Screening of crystals that contain carbon for a target elastic constant C33

An elastic constant C33 of 574 GPa, within 20 GPa, is the target for a search among 11 crystals that contain carbon. Each candidate is calculated in turn with LDA in SIESTA 5.4.2. For each candidate, the formation energy has been obtained in earlier calculations. The values are as follows.

| candidate | structure | formation energy (eV/atom) |
|---|---|---|
| CaP2C | R-3m | 0.0713 |
| Zr2CN | P4/mmm | -1.7476 |
| Zr3CN | R3c | -1.3426 |
| Ge3C | P-4m2 | 0.5639 |
| SiSnC2 | P-6m2 | 1.1848 |
| ZrTaC2 | P4/mmm | -0.8563 |
| ZrSiC2 | P-6m2 | 0.4506 |
| Zr2PC | P4/mmm | -0.9893 |
| ZrMoCN | R3m | -1.0854 |
| HfNbC2 | P4/mmm | -0.8688 |
| Ge2Sn3C | I-4m2 | 0.4865 |

For crystals that contain carbon, earlier results indicate that the elastic constant C33 is mostly lower where the formation energy is higher. Candidates are chosen accordingly.

For Ge3C, the first candidate, an elastic constant C33 of 188 GPa is obtained. As the last value lies below the target, Zr2PC, with a lower formation energy of -0.9893 eV/atom, follows. It yields 461 GPa. A straight line through the last two results puts the target at a formation energy of about -1.6322 eV/atom. Of the remaining candidates, Zr2CN comes nearest (-1.7476 eV/atom) and gives 577 GPa. The target of 574 GPa is met, so this is the crystal that was looked for.